Candidates: 12 crystals that contain yttrium. Wanted: an effective electron mass of 0.17 mₑ, tolerance 0.03 mₑ. The effective electron mass is computed candidate by candidate with PBE in CP2K. The following table gives the band gap of each candidate. All values come from earlier calculations.

| candidate | band gap (eV) |
|---|---|
| Y2AlInO6 (R3) | 3.30 |
| Y2ScNbO7 (Cm) | 4.18 |
| YBiTeO2 (I4mm) | 0.77 |
| LuYH6O6 (P-6) | 3.92 |
| Y4GaN5 (R3m) | 0.90 |
| LiYO2 (P2_1/c) | 4.22 |
| LuYIn2O6 (I-42m) | 1.83 |
| YGaInN3 (Imm2) | 0.50 |
| YSc2AlIn2N6 (C2) | 1.58 |
| YAlO3 (C2/m) | 3.96 |
| LuYO3 (R32) | 4.34 |
| YInO3 (P3m1) | 1.75 |

Guide for this search: among crystals that contain yttrium, those with a larger band gap mostly have a larger effective electron mass. This comes from earlier results.

1. LuYH6O6 is calculated first. It gives 0.48 mₑ.
2. That is too high. Next comes a crystal with a smaller band gap: Y2AlInO6, at 3.30 eV. It gives 0.43 mₑ.
3. Too high. So the next pick has a smaller band gap. LuYIn2O6, with 1.83 eV, gives 0.30 mₑ.
4. The value is too high, so the search moves to a smaller band gap. YSc2AlIn2N6 has 1.58 eV, and its result is 0.49 mₑ.
5. YSc2AlIn2N6 went the wrong way. So the band gap alone does not decide the result. The search continues. To bring the result down, the next candidate is Y4GaN5, whose band gap of 0.90 eV is smaller. It gives 0.21 mₑ.
6. By a straight line through the last two points, the target lies at a band gap of about 0.80 eV. The next pick is YBiTeO2 (0.77 eV), which gives 0.18 mₑ.

This crystal fits. The search is complete after six runs.